## Finding the strain along [0001] under uniaxial stress at which BaTiO3 (R3m) has the desired transverse strain

The question is at which strain along [0001] under uniaxial stress the transverse strain of BaTiO3 (R3m) reaches 0.108 %, within 0.020 %. I answered it with PBE calculations in Quantum ESPRESSO. The set of possible settings is fixed: -1.6, -0.8, +0.8 and +1.6 %.

The first run is at +0.8 % and gives -0.068 %.

So far the value is too low. The next setting follows from the fact that a crystal that is stretched in one direction usually shrinks across it, which points to -1.6 %. Its result is 0.154 %.

Drawing a straight line through the last two results gives roughly -1.10 %. The next run is at -0.8 %, the nearest available setting, and gives 0.064 %.

Neither -1.6 % nor -0.8 % gets within the tolerance of the target value 0.108 %, although the target lies between their results and no setting lies between them. -0.8 % is nearer, at 0.064 %. Linear interpolation between the two gives about -1.19 %.